**The Fermi velocity of PtSn (NiAs type) as a function of the strain along [0001] under uniaxial stress**

To determine the strain along [0001] under uniaxial stress at which PtSn (NiAs type) attains a Fermi velocity of 10.105 ×10⁵ m/s, within 0.009 ×10⁵ m/s, a series of PBEsol calculations was carried out in VASP. Only the settings -1.5, -1, -0.5 and 0 % can be examined, as the runs are restricted to these values.

The search begins at 0 %, where the value is 9.965 ×10⁵ m/s.

With the first run placed at one end of the range of settings and its result too low, the remaining candidates all lay on one side, and the following run, at -1 %, gave 10.110 ×10⁵ m/s. That result falls within the tolerance, which brought the search to an end.